### Search over biaxial strain in the (0001) plane for the target in-plane stress of Li3N (P6/mmm)

This entry tracks a search for the biaxial strain in the (0001) plane that brings the in-plane stress of Li3N (P6/mmm) to 2.82 GPa, within 0.30 GPa, using PBEsol calculations in the unnamed code. Calculations are available only at the following settings: -2, -1, +1 and +2 %.

The first run, at −1 %, gives −1.66 GPa. The value so far is too low. Since more stretching needs more tensile stress, the next setting to try is +1 %, which gives 1.49 GPa. A straight-line estimate through the last two runs lands at about +1.8 %. Since +2 % is the nearest available setting, that was run next, giving 2.83 GPa. That is close enough to the target of 2.82 GPa, and the search ends.